Among 8 crystals of space group Pa-3, one is sought whose transverse speed of sound equals 4.65 km/s, to within 0.09 km/s. Candidates are calculated one after another with LDA, using SIESTA 5.4.2.

The table below gives the mean atomic mass, known in advance, for every candidate.

```
candidate  mean atomic mass (u)
TiSe2                      68.6
TiS2                       37.3
PdTe2                     120.5
RuS2                       55.1
RuO2                       44.4
WS2                        82.7
RuSe2                      86.3
HfS2                       80.9
```

The choice of candidates rests on earlier findings for crystals of space group Pa-3, according to which their mean atomic masses and transverse speeds of sound mostly vary in opposite directions.

1. Starting with TiSe2, the calculated transverse speed of sound amounts to 2.46 km/s.
2. This result is too low, so a crystal with a lower mean atomic mass is taken next: RuO2, whose mean atomic mass is 44.4 u. It gives 4.63 km/s.

The value lies within the tolerance of the target, and the crystal sought has been identified after two runs.